# A target longitudinal speed of sound among crystals of space group C2/m

The question here is which of 14 crystals of space group C2/m has a longitudinal speed of sound of 6.269 km/s, within 0.100 km/s. We calculate the longitudinal speed of sound for one candidate at a time, using PET-OMat-S in UPET.

We start from the known mean atomic mass of each candidate, listed here.

```
candidate,mean atomic mass (u)
Li3Co2NiO6,24
Ta3NbC4,85
NaLiPd6,84
MgMnS2,36
Cr2PbAs2H2O10,37
Sn7TeSe6,102
Au2As3,124
Sr2CaMgCu4As4,66
Mg2MnB6,19
Si4Sn,46
CoNi3Pt2,104
ZrNb4N5,53
HfPt2SnS8,79
Ta5CrC6,86
```

In crystals of space group C2/m, as earlier results show, the longitudinal speed of sound mostly decreases as the mean atomic mass becomes higher. This served as our guide in the search. First we calculate Ta3NbC4 and obtain 6.563 km/s. The result is above the target. We therefore pick Ta5CrC6, whose mean atomic mass is higher at 86 u, and obtain 6.318 km/s. That is within tolerance: Ta5CrC6 gives 6.318 km/s, against a target of 6.269 km/s.